The mean nearest-neighbour distance of WTe2 (single layer) as a function of biaxial strain in its plane, with a search for a target value

For WTe2 (single layer), I want the biaxial strain in its plane that puts the mean nearest-neighbour distance at 2.718 Å, within 0.001 Å. The runs use PET-OMAD-S in UPET 0.3.1. I could only run the calculations at -1, -0.5, 0, +0.5 and +1 %.

Starting at 0 %, I get 2.720 Å. So far the result is too high, and stretching a crystal usually moves its atoms apart. I therefore tried -1 % next and got 2.715 Å. A straight line through the last two runs reaches the target at about -0.40 %. The nearest available setting is -0.5 %, which gives 2.718 Å. This is within the tolerance, so I stopped after three runs.